Target formation energy among crystals that contain bromine

The search covers 12 crystals that contain bromine and looks for a formation energy of -0.26 eV/atom within 0.04 eV/atom. Each candidate is calculated in turn with PET-MAD-S 1.6 in UPET.

Earlier calculations give the mean nearest-neighbour distance of each candidate:

| candidate | mean nearest-neighbour distance (Å) |
|---|---|
| Mg4PTe2Br (Pmm2) | 2.5734 |
| SrAgSeBr (P4/nmm) | 2.9292 |
| Na2Li2AsBr (R3m) | 2.6852 |
| Na4LiBr5 (I4/mmm) | 2.8714 |
| KTiPBr2 (P-6m2) | 2.6448 |
| Ag2BrF (R-3m) | 2.5999 |
| CsNaGeBr6 (F-43m) | 2.6968 |
| Cs2LiAsBr6 (P4/mmm) | 2.8507 |
| CsZrBr3 (P6_3/mmc) | 2.9809 |
| CsBr (CsCl type) | 3.7450 |
| Cs2CaZnBr6 (Fm-3m) | 2.8989 |
| PdAsBr (P2_12_12_1) | 2.4603 |

Within crystals that contain bromine, candidates with a larger mean nearest-neighbour distance have mostly shown a lower formation energy in earlier results, which directs the selection.

The first candidate is SrAgSeBr, with a formation energy of -1.47 eV/atom. Since the value is too low, the next candidate is PdAsBr, whose mean nearest-neighbour distance is smaller (2.4603 Å). Result: -0.26 eV/atom. With this crystal the target -0.26 eV/atom is met, and the search ends after two runs.